Pressure as a control parameter for the density of AlCd3Ni3As (Pmm2)

The aim was to identify the pressure at which AlCd3Ni3As (Pmm2) has a density of 8.69 g/cm³, within 0.03 g/cm³. To this end, PBEsol calculations were carried out with VASP 6.6.1. The available settings are restricted to 0, 2.5, 5 and 7.5 GPa.

A value of 8.34 g/cm³ resulted from the initial run at 0 GPa. The value obtained so far was too low. Since pressure raises the density, the search moved to 5 GPa, which gave 8.69 g/cm³. This is within the tolerance, and the search was therefore ended.